The aim is to find the biaxial strain in the (0001) plane at which the maximum zone-centre phonon frequency without LO shift of B2PN (R3m) reaches 983 cm⁻¹, within 1 cm⁻¹. This is determined by calculations with PBE in CP2K 2026.2. Calculations are available only at the following settings: -2, -1, 0, +1 and +2 %.

Starting at −2 %, the calculation returns 986 cm⁻¹. The first run used the extreme setting at one end of the available range, and its value was already too high. Only settings on one side of it could therefore bring the value down, and the next run used 0 %, which gave 975 cm⁻¹. A linear estimate based on the last two runs points to about −1.5 %, and the nearest available setting, −1 %, yields 983 cm⁻¹. The deviation from the target is within the tolerance. The search therefore ends.

The following table summarizes every run described in the text, in the sequence in which it was performed.

```
strain (%)  max. phonon at Γ, no LO shift (cm⁻¹)
−2                                           986
0                                            975
−1                                           983
```